Identifying one of the crystals that contain cobalt with a specified formation energy

This entry records a search among 12 crystals that contain cobalt for one with a formation energy of −0.1319 eV/atom, to within 0.0300 eV/atom. Candidates are calculated one after another using PBE in VASP. Earlier calculations provide the mean nearest-neighbour distance for every candidate, as given in the following table.

```
candidate      structure  mean nearest-neighbour distance (Å)
CoCu3               R-3m                                 2.53
Na2CoSnO4           C2/m                                 2.19
CoPtB2             I-4m2                                 2.00
Fe2Co6Ni6PdPt       I4mm                                 2.51
CoNiRuGe6           P3m1                                 2.47
InCo4Bi            P-6m2                                 2.50
CoNiCu2             Pmm2                                 2.48
CoPdSi4             R-3m                                 2.34
Co5Ag6Ir            P3m1                                 2.62
Fe3Co2Rh            Pmma                                 2.49
CeCo2GeSn           I4mm                                 2.52
CoNi2Pd            F-43m                                 2.52
```

For crystals that contain cobalt, previous results indicate that the formation energy is mostly higher when the mean nearest-neighbour distance is larger. This is used to order the candidates.

The first calculation, for CoNi2Pd, yielded 0.1476 eV/atom.

As the value is too high, the search moved to a smaller mean nearest-neighbour distance, choosing CoNiRuGe6 (2.47 Å). The calculation gave −0.1150 eV/atom.

The result matches the target of −0.1319 eV/atom, so this is the crystal that was looked for. The search took two runs.